**Which of the crystals of four elements has the wanted degree of spin polarisation near the Fermi level**

We search 12 crystals of four elements for a degree of spin polarisation near the Fermi level of 36.30 %, within 3.00 %, calculating one candidate at a time with AM05 in VASP.

The table below gives the mean atomic mass of each candidate, which is already known.

\begin{tabular}{lrr}
\hline
candidate & structure & mean atomic mass (u) \\
\hline
K2LiFeH6 & P4/mmm & 14.7 \\
FeCo3Ni3Pt & P4mm & 75.5 \\
MnFeAgGe & F-43m & 72.8 \\
MnNiAgGe & F-43m & 73.5 \\
La2MnCoO6 & R-3 & 48.8 \\
FeCoNi5Pd & P4/mmm & 64.3 \\
K2FeAuH6 & P4/mmm & 33.7 \\
Sr2FeRuO6 & Fm-3m & 42.8 \\
MnInNiSn & F-43m & 86.8 \\
MnAgPtGe & F-43m & 107.6 \\
FeNi5PdRe & P4/mmm & 80.2 \\
Mn2ZnCoGe2 & P-6m2 & 63.2 \\
\hline
\end{tabular}

For crystals of four elements, earlier results indicate that the mean atomic mass and the degree of spin polarisation near the Fermi level mostly move in opposite directions, with a higher mean atomic mass going with a lower degree of spin polarisation near the Fermi level. We let this guide the search. The first candidate is FeCoNi5Pd, whose degree of spin polarisation near the Fermi level comes out at 77.83 %. That is too high, so the next candidate should have a higher mean atomic mass: MnInNiSn, with 86.8 u, which gives 11.54 %. On a straight line through the last two points, the target corresponds to a mean atomic mass of about 78.4 u. We therefore take FeNi5PdRe, whose mean atomic mass of 80.2 u is the closest left, and obtain 36.29 %. This is the crystal we were looking for, so the search ends here after three runs.